Question: at which share of Cu replaced by Cd does the lattice parameter c of CuCSN (R3m) reach 16.51 Å, within 0.01 Å? We answer this with PBEsol calculations in the unnamed plane-wave code. Runs can be done at 0, 6.25, 12.5 and 25 % and nowhere else. Any answer has to come from one of these settings.

We start at 12.5 %. The result is 16.46 Å. The result lies below the target. A second run at 0 % should show the direction. It gives 16.29 Å. We moved in the wrong direction. So we switch to the other side and try 25 %. The result is 16.51 Å. This value is close enough to the target of 16.51 Å. The search took three runs.